# Finding the biaxial strain in the (001) plane that gives Sn6Te3Se2S (C2/m) the wanted density

Here the target is a density of 6.227 g/cm³ for Sn6Te3Se2S (C2/m), within 0.008 g/cm³, and the quantity we vary is the biaxial strain in the (001) plane. Calculations are done with PBEsol in VASP. Keep in mind that calculations are available only at -1, 0, +1 and +2 %, so the answer has to be one of these settings.

A first run at -1 % gives 6.385 g/cm³. So far the result is too high. Recall that stretching a crystal usually lowers its density. Following that, we try 0 % next and obtain 6.329 g/cm³.

A straight line through the last two runs reaches the target at about +1.8 %. The nearest available setting is +2 %, which gives 6.224 g/cm³. That is close enough to the target of 6.227 g/cm³, and the search ends after three runs.